### Screening crystals that contain aluminium for a given electronic permittivity

Using the unnamed code with r2SCAN+D3(BJ), we calculate the electronic permittivity of 12 crystals that contain aluminium one at a time until one comes within 0.200 of 7.473. From earlier calculations, we have the following values of minimum direct gap for the candidates.

| candidate | structure | minimum direct gap (eV) |
|---|---|---|
| MgAl2O4 | spinel | 6.3 |
| AlN | wurtzite | 5.0 |
| AlAs | wurtzite | 2.3 |
| AlGa4InP6 | R3 | 1.7 |
| AlAgSe2 | P3m1 | 1.6 |
| AlP | wurtzite | 3.0 |
| InAlN2 | P-4m2 | 1.6 |
| AlAgS2 | P3m1 | 2.4 |
| AlAgO2 | P3m1 | 2.4 |
| AlSb | wurtzite | 1.4 |
| LuYAl2O6 | Imm2 | 5.1 |
| AlCuS2 | I-42d | 2.3 |

Earlier work on crystals that contain aluminium suggests a helpful rule for them: where the minimum direct gap is larger, the electronic permittivity is mostly lower. This guides the choice.

The search opens with AlAs, and its electronic permittivity is 8.162. The last result is too high, which points to a crystal with a larger minimum direct gap. For AlP, with 3.0 eV, we get 7.372. This is the crystal we were looking for, so the search stops here.